Calculations with PBE in SIESTA 5.4.2 are used to find the pressure that brings the lattice parameter a of TiO2 (I4_1/amd) to 3.7986 Å within 0.0009 Å. Calculations are available only at the following settings: 0, 2, 4 and 6 GPa.

The search begins at 0 GPa, which gives 3.8040 Å. The value so far is too high. Since pressure usually shortens the lattice parameters, the next run uses 4 GPa, which gives 3.7939 Å. Using a linear estimate from the last two runs, the target lies at about 2.1 GPa. The nearest available setting, 2 GPa, gives 3.7988 Å. The result is close enough to the target, and the search stops after three runs.